Locating a crystal with a chosen elastic constant C13 among crystals of the WC type

We searched 10 crystals of the WC type for an elastic constant C13 of 105.35 GPa (within 6.00 GPa). The elastic constant C13 of each candidate was computed in turn with r2SCAN in VASP.

We start from the volume per atom values of the candidates, which earlier calculations have already provided.

```
candidate	volume per atom (Å³)
HfSe	19.23
VN	8.55
CdPd	17.37
ZrSe	20.13
MoN	10.10
MoC	10.38
TaP	15.80
MoP	14.42
TiSe	17.15
WN	10.16
```

Earlier results for crystals of the WC type show that those with a larger volume per atom mostly have a lower elastic constant C13, and we use this to guide the choice among them.

We begin with MoN, whose elastic constant C13 comes out at 238.06 GPa.

The value lies above the target, so we move to CdPd, whose larger volume per atom of 17.37 Å³ should help. It gives 106.19 GPa.

The search ends with CdPd, which gives 106.19 GPa and so meets the target after two runs.